Question: at which share of Si replaced by B does the lattice parameter a of Si9Ge (Cm) reach 12.820 Å, within 0.020 Å? Calculations with r2SCAN in the unnamed code are used to find out. We can set up runs at 0, 3.7, 5.56 and 11.11 % and at no other setting.

Beginning with 5.56 %, the value comes out at 12.600 Å. Too low so far, and one run does not show which way to go. A second run at 11.11 % gives 12.476 Å.

The result moved the wrong way. At 0 %, on the other side, it is 12.812 Å. That is within the tolerance of the target, so the search stops here.

Each run from the steps above appears here in sequence.

| share replaced (%) | a (Å) |
|---|---|
| 5.56 | 12.600 |
| 11.11 | 12.476 |
| 0 | 12.812 |